The question here is which strain along [111] under uniaxial stress brings the mean nearest-neighbour distance of Si7Ge (P-43m) to 2.364 Å within 0.001 Å. It is answered with MACE-MPA-0 calculations in MACE. The choice is limited to -2, -1, 0, +1 and +2 %, because runs were possible only at these settings.

At +1 %, the first calculation gives 2.378 Å. Up to this point the value was too high. It is known that stretching a crystal usually moves its atoms apart, so the search moved to 0 % and obtained 2.376 Å.

The last step went the right way but not far enough, so the next run is at -2 %, further on. It gives 2.354 Å. A linear estimate based on the last two runs points to about -1.1 %. We therefore run at -1 %, the closest available setting, and obtain 2.364 Å. This is within the tolerance, so the search ended after four runs.